Control of Fermi velocity in ZrTiN2 (P4/mmm) by strain along [001] under uniaxial stress

At which strain along [001] under uniaxial stress does the Fermi velocity of ZrTiN2 (P4/mmm) come to 6.85 ×10⁵ m/s, within 0.02 ×10⁵ m/s? This question is addressed by PBE calculations performed with VASP 6.6.1. The search is restricted to the discrete settings -1.5, 0, +1.5 and +3 %.

At 0 %, the first run returns 7.14 ×10⁵ m/s.
With the result too high and only one point available, the trend cannot be inferred, so we also calculate at +1.5 %, obtaining 7.02 ×10⁵ m/s.
A linear estimate based on the last two runs places the target near +3.6 %. The closest setting available is +3 %, which yields 6.85 ×10⁵ m/s.
Agreement with 6.85 ×10⁵ m/s is thus achieved within the tolerance, concluding the search after three runs.

The table below collects every run reported here, in the sequence in which it was performed.

| strain (%) | mean Fermi velocity (×10⁵ m/s) |
|---|---|
| 0 | 7.14 |
| 1.5 | 7.02 |
| 3 | 6.85 |